At which strain along [100] under uniaxial stress does the density of NbW3Se8 (Pmm2) come to 8.590 g/cm³, within 0.008 g/cm³? Calculations with r2SCAN+D3(BJ) in VASP 6.6.1 are used to answer this. Runs are possible at -3, -2, -1 and 0 % only, so the answer has to be one of these settings.

The search begins at 0 %, with a result of 8.480 g/cm³. The value so far is too low. Since stretching a crystal usually lowers its density, the next setting is -1 %, which gives 8.533 g/cm³. From a linear estimate through the last two runs, the target lies near -2.1 %, so the next run is at -2 %, the closest setting available. It gives 8.589 g/cm³. This is within the tolerance, and the search ends after three runs.

The complete set of runs, in the order in which they were made, is given in the table below.

| strain (%) | density (g/cm³) |
|---|---|
| 0 | 8.480 |
| -1 | 8.533 |
| -2 | 8.589 |